### Searching crystals of space group Pmm2 for a wanted density

Which of 8 crystals of space group Pmm2 has a density of 2.65 g/cm³, within 0.10 g/cm³? To find out, we run PBE calculations in VASP, one candidate per run. Already known for each candidate is its mean atomic mass, shown below.

| candidate | mean atomic mass (u) |
|---|---|
| Sr2AlO | 54.6 |
| Li4BrF3 | 20.6 |
| NdTl2P3 | 107.7 |
| BiN | 111.5 |
| Ga4SbN3 | 55.3 |
| Si3C2 | 21.7 |
| TiAl3 | 32.2 |
| Mg3Hf | 62.9 |

Because earlier results for crystals of space group Pmm2 show a higher mean atomic mass mostly paired with a higher density, the mean atomic mass guides which candidate to try. The search opens with BiN, with a density of 8.13 g/cm³. The value is too high. A crystal with a lower mean atomic mass is taken next, Li4BrF3 (20.6 u), and gives 2.67 g/cm³. Here we have it: this crystal is the one we wanted.